For SiO2 (P3_221), which uniaxial strain along z brings the pressure to 0.3 GPa, give or take 0.1 GPa? We find out by running LDA in the unnamed code. In this set of calculations, runs are possible at -3, -2.25, -1.5 and -0.75 % and nowhere in between.

At -1.5 %, the first result is 0.7 GPa. The current value is too high. From physics, stretching a crystal lowers the pressure in it, so the search moves on to -0.75 %. The result is 0.3 GPa. That meets the target: at -0.75 %, the value is 0.3 GPa, after two runs in total.